# Search among crystals of space group P3m1 for a target density

Which of 9 crystals of space group P3m1 has a density of 7.57 g/cm³, within 0.20 g/cm³? The density is calculated with optB88-vdW in VASP, one candidate at a time.

The table below gives the known mean atomic mass of every candidate.

| candidate | mean atomic mass (u) |
|---|---|
| HfSeS | 96.5 |
| SnPb5TeSe5 | 139.8 |
| CaAlSiH | 24.0 |
| PbC5 | 44.5 |
| SrAlSiH | 35.9 |
| SiSeS | 46.4 |
| BaAlSiH | 48.4 |
| SnC5 | 29.8 |
| Al2SbAs | 62.7 |

Earlier results for crystals of space group P3m1 show that those with a higher mean atomic mass mostly have a higher density. This guides the choice of candidates.

1. First, HfSeS is calculated, giving 6.70 g/cm³.
2. This is too low, so a crystal with a higher mean atomic mass is taken next: SnPb5TeSe5, whose mean atomic mass is 139.8 u. It gives 7.68 g/cm³.

The crystal therefore meets the requirement, and the search stops after two runs.